At which biaxial strain in the (110) plane does the minimum optical phonon frequency of YClO (P4/nmm) reach 66.4 cm⁻¹, within 2.0 cm⁻¹? This is answered by calculations with PBE in VASP. We can perform runs at 0, +1.5, +3 and +4.5 %, but at no other settings.

The first run, at 0 %, gives 83.4 cm⁻¹.

The value obtained at the extreme setting used first is too high. This leaves only the settings on one side to be examined, beginning with +1.5 %, for which the calculation gives 67.4 cm⁻¹. The deviation from the target is now within the tolerance. The search therefore ends after two runs.